Our question is simple to state: what biaxial strain in the (010) plane brings the volume per atom of BiSb3Te5Se (Cm) to 31.086 Å³, to within 0.040 Å³? Calculations with SevenNet-0+D3(BJ) in SevenNet 0.13.0 will tell us. Runs are available at 0, +0.8, +1.6 and +2.4 % and at no other settings.

We start at +1.6 % and get 31.572 Å³.

It helps to recall that stretching a crystal usually gives it more volume. With the value too high, this points us toward 0 %, which gives 31.097 Å³.

With 31.097 Å³ at 0 %, the target is met, and the search is done after two runs.